Calculations with PBE, run in Quantum ESPRESSO 7.5, can tell us at which biaxial strain in its plane the work function of NbPtS4 (single layer) comes to 5.578 eV, within a tolerance of 0.010 eV. Only the following settings can be computed: 0, +1.2, +2.4 and +4.8 %.

At 0 %, the starting point, the result is 5.325 eV. The first run already used a setting at one end of the available range, and its result came out too low. That leaves only settings on one side to try, so the next run uses +2.4 %. It gives 5.475 eV. The last two points, joined by a straight line, suggest about +4.0 %. So the next run is at +4.8 %, the nearest setting, with a result of 5.572 eV. This result is within the tolerance, which brings the search to an end.